For FePt (P4/mmm), the thickness of a film with (110) faces giving a work function of 4.968 eV within 0.005 eV is located with PBE calculations in VASP 6.6.1. All structures had been relaxed with PBEsol before the values were calculated. The settings available for runs are limited to 3.8, 5.7, 7.6 and 9.5 Å.

The calculation at 3.8 Å yields 5.003 eV. With the end of the range already tried and found too high, the remaining settings all lay on one side. Of these, 5.7 Å was chosen next. It gave 4.997 eV.

Not far enough yet. The next run is made further on, at 9.5 Å, and gives 4.907 eV. The target lies between the results at 5.7 Å and 9.5 Å, so 7.6 Å is tried next. It gives 4.971 eV. This is within the tolerance, and the search ends.